This search seeks the thickness of a film with (110) faces for which AlSb (zinc blende) has an ionisation energy of 5.020 eV, with a tolerance of 0.005 eV. Each run is an LAK calculation performed in VASP 6.6.1. Structural relaxation was carried out beforehand with a different method, PBE. Within this study, a crystal can be evaluated at 4.4, 8.8, 13.2 and 17.6 Å only.

A first calculation is made at 8.8 Å and returns 5.057 eV. As the result exceeds the target and its dependence on the setting is not yet known, a second point is taken at 13.2 Å, which gives 5.022 eV. The target of 5.020 eV is thereby met within the tolerance, and the search stops here.